Among 12 crystals of space group P3m1, one is sought whose effective hole mass equals 0.41 mₑ, to within 0.03 mₑ. Candidates are calculated one after another with rVV10, using the unnamed plane-wave code.

The minimum direct gaps of the candidates are known from previous calculations and are given below.

```
candidate    minimum direct gap (eV)
W2SeS3                          1.27
PTeI                            0.77
Y3GeSbS7                        1.18
Ga2GeSb2S7                      0.62
Sc2GeSb2Te7                     0.53
W2MoS6                          1.41
GeBi3SbTe7                      0.32
InGeBi3Se7                      0.39
AsTeI                           0.96
SiGeP2                          1.25
ScGeSb3S7                       0.69
TiSn3Se3S5                      0.37
```

Among crystals of space group P3m1, previous calculations indicate that a larger minimum direct gap generally accompanies a larger effective hole mass. The search is directed accordingly.

1. The first calculation concerns PTeI and yields an effective hole mass of 0.35 mₑ.
2. The value lies below the target. The next candidate is therefore Y3GeSbS7, with a larger minimum direct gap of 1.18 eV, and its calculation yields 1.17 mₑ.
3. Since the value exceeds the target, the search turns to a crystal with a smaller minimum direct gap, namely AsTeI (0.96 eV). The result is 0.40 mₑ.

The result matches the target of 0.41 mₑ, so this crystal is the one sought, found after three runs.